Which of 9 crystals of three elements has a shear modulus of 90 GPa, within 2 GPa? We calculate the shear modulus with MACE-MPA-0 in MACE, one candidate at a time. Earlier calculations give the volume per atom of each candidate, listed in the table below.

| candidate | volume per atom (Å³) |
|---|---|
| NbCo2Ir (P4/mmm) | 13.22 |
| Mg5CuO6 (Cmmm) | 9.64 |
| MnInNi2 (Heusler) | 14.03 |
| HfIn3N4 (Pm-3m) | 12.91 |
| MnCrO4 (Cmmm) | 9.87 |
| Y2Te2O (P-6m2) | 27.80 |
| Fe5Pt2Ru (Cmmm) | 13.28 |
| Pt2SiGe (P2_1/m) | 15.95 |
| TaW5N6 (P3m1) | 11.92 |

We pick candidates with one trend in mind. In earlier results for crystals of three elements, a larger volume per atom mostly came with a lower shear modulus.

1. Our first run is for Pt2SiGe, which gives 56 GPa.
2. We need a higher result, which points to a smaller volume per atom. MnCrO4, with 9.87 Å³, gives 90 GPa.

This lies within the tolerance of the target, so we have found our crystal.